The question is which share of Te replaced by Sb gives Mg2Zn2Hg3Te7 (Cm) a lattice parameter b of 4.4452 Å, within a tolerance of 0.0050 Å. Each step is a calculation with HSE06, carried out in the unnamed code. Because runs can only be performed at 0, 4.76, 7.14 and 14.29 %, the question comes down to choosing among these settings.

Starting at 0 %, the calculation returns 4.5385 Å. The search began at the edge of the range, where the result turned out too high. That narrowed the options to settings on one side only, and the following run, with 7.14 %, gives 4.4837 Å. A straight line through the last two runs reaches the target at about 12.2 %. The nearest available setting is 14.29 %, which gives 4.4427 Å. That falls inside the tolerance, which brings the search to a close.